We now ask at which biaxial strain in the (0001) plane the mean nearest-neighbour distance of NbWTe2Se2 (P3m1) reaches 2.6571 Å, to within 0.0006 Å, and we answer this with calculations using rev-vdW-DF2 in VASP. We should keep in mind that runs are possible only at -0.5, 0, +0.5 and +1 %.

The first run, at 0 %, gives 2.6583 Å. To correct a value that is too high, we use the fact that stretching a crystal usually moves its atoms apart. It points to -0.5 % as the next setting, for which we find 2.6552 Å. The neighbouring settings -0.5 % and 0 % give results on either side of the target of 2.6571 Å, yet neither falls within the tolerance. The closer of the two is 0 %, with 2.6583 Å, and a straight line between the two results would reach the target at about -0.19 %.